### Screening crystals that contain calcium for a chosen bulk modulus

The target is a bulk modulus of 46.57 GPa, within 2.00 GPa, among 10 crystals that contain calcium. Each candidate is calculated separately with PBE in VASP 6.6.1.

The table lists the mean nearest-neighbour distance of each candidate from earlier calculations.

\begin{tabular}{lr}
\hline
candidate & mean nearest-neighbour distance (Å) \\
\hline
CaTaO3 (cubic perovskite) & 2.179 \\
CaIn2As2 (P6\_3/mmc) & 2.798 \\
CaCdF4 (Pmmn) & 2.381 \\
CaLu2S4 (spinel) & 2.696 \\
Cs3Rb2Ca2As3 (Imm2) & 3.471 \\
CaBe2CS (P3m1) & 2.032 \\
Ca4AsPI2 (C2/m) & 3.003 \\
Ca2CrWO8 (I-4m2) & 1.841 \\
Ca2As (I4/mmm) & 3.014 \\
CaTiTeO2 (P3m1) & 2.222 \\
\hline
\end{tabular}

The choice is guided by earlier results for crystals that contain calcium: where the mean nearest-neighbour distance is larger, values of bulk modulus are mostly lower. First comes Cs3Rb2Ca2As3, which gives 17.38 GPa. The value is too low, so Ca2As is tried next for its smaller mean nearest-neighbour distance of 3.014 Å. It gives 38.79 GPa. Linear estimate from the last two results: a mean nearest-neighbour distance of about 2.848 Å. Next is CaIn2As2, nearest at 2.798 Å, giving 45.95 GPa. This is the crystal that was looked for, and the search ends.